### Searching crystals of space group C2/m that contain oxygen for a wanted mean nearest-neighbour distance

We search 10 crystals of space group C2/m that contain oxygen for one whose mean nearest-neighbour distance equals 1.8015 Å within 0.0200 Å. Each candidate in turn gets a calculation with PBE in CP2K 2026.2. The known mean atomic mass of all candidates appears in the following table.

| candidate | mean atomic mass (u) |
|---|---|
| V2ZnCdO7 | 35.6 |
| InCo2CuO4 | 45.0 |
| Ba2SnPbO6 | 69.7 |
| Sr2SnPbO6 | 59.7 |
| Ca2SnPbO6 | 50.2 |
| ZrTi3O8 | 30.2 |
| Mg4SiGeO8 | 23.3 |
| WMoO6 | 47.0 |
| Ba2BiSbO6 | 70.1 |
| V2Zn2O7 | 31.3 |

To choose among the candidates, the search uses what earlier results show for crystals of space group C2/m that contain oxygen, namely that a higher mean atomic mass mostly comes with a larger mean nearest-neighbour distance.

The first candidate, InCo2CuO4, gives 1.9787 Å. The result lies above the target. We therefore turn to V2Zn2O7, whose mean atomic mass of 31.3 u is lower, and obtain 1.7695 Å. Joining the last two results by a straight line, we expect the target at a mean atomic mass of about 33.4 u. V2ZnCdO7, at 35.6 u, lies nearest and gives 1.8016 Å. This value meets the target of 1.8015 Å, so the search has found its crystal.